Calculations with rev-vdW-DF2 in Quantum ESPRESSO, one candidate at a time, look for a formation energy of −0.5883 eV/atom within 0.0400 eV/atom among 17 crystals of space group Cm.

The volume per atom of the candidates, from earlier calculations:

| candidate | volume per atom (Å³) |
|---|---|
| Ge8TeSe3S4 | 22.932 |
| Tl3AsSeS2 | 27.850 |
| TaWTe2S2 | 21.999 |
| WMoTe4 | 25.778 |
| Ga5InTe6 | 31.291 |
| W3SeS5 | 18.458 |
| ReMoTe4 | 25.965 |
| W2Se3S | 20.066 |
| Sr2Sn2As3Cl3 | 28.014 |
| Mo4Te5Se2S | 23.378 |
| PtSnSe2S2 | 22.542 |
| Ge4TeSeS2 | 23.575 |
| WSeS | 19.361 |
| Ga3AsSeS2 | 23.286 |
| GeBiSbTe4 | 32.090 |
| Cd2Si2Sb3I3 | 29.710 |
| AlBN2 | 9.096 |

Among crystals of space group Cm, those with a larger volume per atom have mostly had a higher formation energy in earlier results, which guides the search. For PtSnSe2S2, the first candidate, formation energy is −0.4241 eV/atom. The value is above the target, so the next candidate has a smaller volume per atom. This is W2Se3S (20.066 Å³), which gives −0.6542 eV/atom. The last two results, joined linearly, point to a volume per atom of about 20.775 Å³. Of those left, TaWTe2S2 is closest (21.999 Å³). Result −0.5911 eV/atom. Match found after three runs: this crystal meets −0.5883 eV/atom within tolerance.